The task is to find the shear strain between [1-100] and [11-20] that gives MgCd3Se3S (R3m) a band gap of 0.72 eV, to within 0.01 eV. The band gap is calculated with PBEsol in Quantum ESPRESSO. The available runs are limited to 0, +1.8, +3.6 and +5.4 %.

Starting at 0 %, we obtain 0.81 eV.

With the first run at the edge of the range and its value too high, one side of the range is closed. The next run is at +1.8 %. Its value is 0.76 eV.

A linear estimate from the last two runs puts the target near +3.2 %. We run at +3.6 %, the closest available setting, and obtain 0.72 eV.

This meets the target of 0.72 eV within the tolerance. The search stops after three runs.